Pressure required for a target lattice parameter a in BaClF (half-Heusler)

The task is to find the pressure at which the lattice parameter a of BaClF (half-Heusler) reaches 6.647 Å, within 0.010 Å. This is determined by calculations with LDA in VASP. Runs are limited to 0, 2, 4 and 8 GPa.

The search starts at 0 GPa, with a result of 6.739 Å. Pressure usually shortens the lattice parameters, and the value so far is too high. The next run accordingly uses 4 GPa and yields 6.578 Å. The linear estimate is 2.3 GPa. The next run is therefore at 2 GPa, and it gives 6.652 Å. The deviation from the target is within the tolerance, which ends the search.